**Searching crystals that contain molybdenum for a target formation energy**

Among 13 crystals that contain molybdenum, we look for one with a formation energy of -0.33 eV/atom ± 0.03 eV/atom. Candidates are calculated one by one with PET-OMat-S in UPET. From earlier calculations, the candidates have the following mean nearest-neighbour distances:

| candidate | structure | mean nearest-neighbour distance (Å) |
|---|---|---|
| TiNb3Mo2C3 | P3m1 | 2.1560 |
| Ta4Nb3MoC6 | Pm | 2.1837 |
| Zr4Mo2BN | P-3m1 | 2.4809 |
| GaFeMo | I4mm | 2.5230 |
| ZrMoN2 | P-3m1 | 2.2269 |
| CoAgMo6 | Pm-3 | 2.4968 |
| RuMoTe2Se2 | P2/m | 2.5647 |
| Ta4WMoC2N4 | Cm | 2.2198 |
| NbMo2 | P4/mmm | 2.7676 |
| TiMo6 | C2/m | 2.7110 |
| TiCoMo | Ima2 | 2.4985 |
| Ta2GaMo | Heusler | 2.7957 |
| Ti4MoN5 | P-6m2 | 2.1346 |

Among crystals that contain molybdenum, a larger mean nearest-neighbour distance has mostly gone with a higher formation energy in earlier results, and the search uses this.

The first calculation, for CoAgMo6, gives a formation energy of 0.26 eV/atom. The result lies above the target. A crystal with a smaller mean nearest-neighbour distance comes next, Ta4Nb3MoC6 (2.1837 Å), and gives -0.53 eV/atom. A straight line through the last two results puts the target at a mean nearest-neighbour distance of about 2.2630 Å. Of the remaining candidates, ZrMoN2 comes nearest (2.2269 Å) and gives -0.87 eV/atom. Contrary to what its mean nearest-neighbour distance suggests, the value for ZrMoN2 moved away from the target. Factors other than the mean nearest-neighbour distance matter, and the search goes on. Since the value falls short of the target, we pick Zr4Mo2BN, with a larger mean nearest-neighbour distance of 2.4809 Å. Its result is -0.32 eV/atom. This crystal is the one that was looked for, so the search ends after four runs.